# On the choice of share of Ga replaced by Al for a specified lattice parameter a in GaCuS2 (R-3m)

For GaCuS2 (R-3m), the share of Ga replaced by Al is sought at which the lattice parameter a equals 3.600 Å within a tolerance of 0.003 Å. The calculations use r2SCAN in the unnamed plane-wave code. At settings other than 0, 33.3, 66.7 and 100 %, no runs could be done.

The first run, at 66.7 %, gives 3.559 Å.

This value is too low. Since a single run does not indicate in which direction to proceed, a second run is made at 33.3 %. It gives 3.580 Å.

A linear estimate from the last two results places the target near 1 %. The run is made at 0 %, the closest available setting, and yields 3.600 Å.

With this value the tolerance is met, and the search is complete.